**Finding a wanted elastic constant C12 among crystals of space group F-43m**

The task is to find, among 10 crystals of space group F-43m, one with an elastic constant C12 of 98 GPa, to within 3 GPa. Each candidate needs its own PET-OMat-S calculation in UPET.

The table below lists the volume per atom of each candidate, taken from earlier calculations.

```
candidate  volume per atom (Å³)
FeCoAgPb                   16.8
ZrHfAlCu                   18.4
ZrPd5                      16.6
AlCoAgPt                   14.5
TiPd5                      16.1
TaMnAlCo                   13.1
AlCoNiCu                   11.6
HfPd5                      16.5
TiIrWMo                    15.4
BeFeNiSi                    9.8
```

Earlier results for crystals of space group F-43m show that a larger volume per atom mostly goes with a lower elastic constant C12. We use this to choose the next candidate.

The search begins with BeFeNiSi. The calculation yields an elastic constant C12 of 179 GPa. Too high, so you choose FeCoAgPb, whose volume per atom is larger at 16.8 Å³. The calculation gives 96 GPa. The value is close enough to 98 GPa, so this crystal is the answer.